# Searching among crystals of space group P6/mmm that contain cobalt for a crystal with a chosen bulk modulus

The aim is to find which of 13 crystals of space group P6/mmm that contain cobalt has a bulk modulus of 167 GPa, within 6 GPa, calculating one candidate at a time with MACE-MPA-0 in MACE.

From earlier calculations, mean nearest-neighbour distance is already known for each candidate:

| candidate | mean nearest-neighbour distance (Å) |
|---|---|
| HfCo6Si6 | 2.3635 |
| VCo6Si6 | 2.3557 |
| KGa9Co2 | 2.5530 |
| CdCo | 2.6275 |
| YCo3Ir2 | 2.6055 |
| TaCo6Ge6 | 2.4310 |
| FeCoSn2 | 2.6239 |
| CoRuSn2 | 2.6529 |
| YZrCo6B4 | 2.1887 |
| HfCo3P2 | 2.3163 |
| ScCo5 | 2.4588 |
| NbCo6Si6 | 2.3601 |
| KAl9Co2 | 2.5264 |

Guiding the choice is a rule from earlier results for crystals of space group P6/mmm that contain cobalt: as mean nearest-neighbour distance rises, bulk modulus mostly falls. For the first candidate, NbCo6Si6, the bulk modulus comes out at 209 GPa. Since the result is too high, ScCo5 is chosen next for its larger mean nearest-neighbour distance of 2.4588 Å, and it gives 168 GPa. With this result the crystal that was looked for has been found.